This search concerns 12 crystals that contain zinc, of which one with a volume per atom within 0.80 Å³ of 24.64 Å³ is to be found. Each candidate is evaluated separately in the unnamed plane-wave code with r2SCAN. The mean atomic mass of each candidate is already known and is listed below.

```
candidate    structure  mean atomic mass (u)
Zn2TeSe             P2                    84
Zn6Se5S             R3                    68
ZnAu2SnTe4       I-42m                   136
Zn3GaN4          P-43m                    40
Zn3As2           Pn-3m                    69
ZnCdHg4S6           Cm                    98
ZnCd5Te4Se2       P3m1                   108
Zn2SeS           P-4m2                    60
Zn3CdO4         P4/mmm                    47
MgZnSe2           P3m1                    62
ZnCu2Ag        Heusler                    75
Mg2ZnGeS4         P4mm                    39
```

Among crystals that contain zinc, a higher mean atomic mass has mostly been found together with a larger volume per atom in earlier results, and the search is guided accordingly. A first calculation for ZnCd5Te4Se2 gave a volume per atom of 31.94 Å³. To bring the value down, the search moved to a lower mean atomic mass: ZnCu2Ag, with 75 u, gave 13.49 Å³. Joining the last two results by a straight line, the target corresponds to a mean atomic mass of approximately 95 u. The calculation for ZnCdHg4S6, the nearest remaining candidate at 98 u, gave 24.70 Å³. The value falls within the tolerance, so the search was stopped at this crystal.